We searched for the share of Cd replaced by Zn that gave Ga2Cd3GeO8 (Cm) a band gap of 0.33 eV, within 0.03 eV. The calculations used PBE in VASP 6.6.1. Runs were possible only at 0, 33.3, 66.7 and 100 %.

The first run was at 100 %. It gave 0.94 eV. The first run sat at the edge of the available settings, and its value came out too high. That left one side to search. 66.7 % came next and gave 0.64 eV. A linear estimate put the target at about 32 %. The next run used 33.3 %, the nearest setting. Result: 0.58 eV. That moved toward the target, but too little. We went further, to 0 %. It gave 0.35 eV. The target was 0.33 eV, and this result fell within the tolerance. The search ended.